Tuning the density of HfO2 (P2_1/c) by strain along [001] under uniaxial stress

At what strain along [001] under uniaxial stress would the density of HfO2 (P2_1/c) reach 10.454 g/cm³, within 0.010 g/cm³? Calculations with PBEsol in VASP 6.6.1 were used to find out. Only a fixed set of settings was available for the simulations: -3, -2, -1 and 0 %.

The first run, at 0 %, gave 10.325 g/cm³.

With the current value too low, the search drew on a basic fact: stretching a crystal usually lowers its density. Following it, the next run was made at -2 % and gave 10.456 g/cm³. That settled it. The result lay within the tolerance, and two runs had been enough.